Calculations with PBEsol in VASP 6.6.1 were used to determine the strain along [010] under uniaxial stress at which Si2CSO (Cc) attains a volume per atom of 15.555 Å³, within 0.020 Å³. Within this study, runs can be made at -2.4, -1.6, -0.8 and 0 % and at no other setting.

At 0 %, the initial calculation yields 15.664 Å³. At this stage the result was too high. It is known that stretching a crystal usually gives it more volume, so -0.8 % was chosen next, giving 15.565 Å³. Since this result is within the tolerance, no further runs were needed. In total, the search took two runs.